This entry tracks the search for the pressure that brings the lattice parameter b of Ga3InSb4 (Amm2) to 8.719 Å, within 0.010 Å, using PET-OMat-S calculations in UPET. The available runs cover 0, 1, 2 and 4 GPa, and nothing in between or beyond.

At 0 GPa, the first result is 8.953 Å. So far the result is too high. We know that pressure usually shortens the lattice parameters, so the search moves to 1 GPa. That run gives 8.884 Å. Going by a straight line through the last two runs, the target should be at about 3.4 GPa. Running at the nearest setting, 4 GPa, gives 8.719 Å. This lands within the tolerance around the target of 8.719 Å, so no further runs are needed.